# Search among crystals of space group P4/mmm for a prescribed formation energy

Which of 13 crystals of space group P4/mmm has a formation energy of −0.5454 eV/atom within 0.0700 eV/atom? To answer this, the formation energy was calculated candidate by candidate using RPBE in GPAW 26.7.0.

Earlier calculations give the following values of the mean nearest-neighbour distance for the candidates.

```
candidate	mean nearest-neighbour distance (Å)
Al2Cu	2.5385
Al3Co	2.5692
HfCrN2	2.2068
FeSn2	2.7834
FeSi2	2.3643
TaNbC2	2.2460
NbVC2	2.1782
HfRuN2	2.2314
TaWSi4	2.6611
ZrVC2	2.2210
HfTiN2	2.2216
Co2Cu	2.4122
K2TaNbO6	2.1929
```

For crystals of space group P4/mmm, earlier results indicate that the formation energy tends to be higher when the mean nearest-neighbour distance is larger. This was used to select the next candidate. For FeSn2, the first candidate, the calculated formation energy is 0.1551 eV/atom. The result is too high. The next candidate, Al2Cu, has a smaller mean nearest-neighbour distance (2.5385 Å) and gives −0.0207 eV/atom. This is above the target, so a crystal with a smaller mean nearest-neighbour distance was chosen next: Co2Cu, whose mean nearest-neighbour distance is 2.4122 Å. It gives 0.7435 eV/atom. Contrary to the expected trend, the result for Co2Cu is further from the target. The mean nearest-neighbour distance is therefore not all that counts. Further candidates were calculated. Since the value exceeds the target, NbVC2 was taken next because of its smaller mean nearest-neighbour distance of 2.1782 Å. The result is −0.4872 eV/atom. For NbVC2, the calculated value of −0.4872 eV/atom meets the target, and the search ends after four runs.